## The density of Si3Ge4Sn (Pmm2) as a function of the biaxial strain in the (001) plane

To find the biaxial strain in the (001) plane for which the density of Si3Ge4Sn (Pmm2) equals 4.229 g/cm³ within 0.008 g/cm³, we run a series of PET-OMat-S calculations in UPET. Runs are only possible at the following settings: -1, 0, +1 and +2 %.

Our first run is at 0 % and gives 4.327 g/cm³.

It is well established that stretching a crystal usually lowers its density. With the current value too high, the sensible next choice is +2 %, and it yields 4.228 g/cm³.

The result falls within the tolerance, which completes the search in two runs.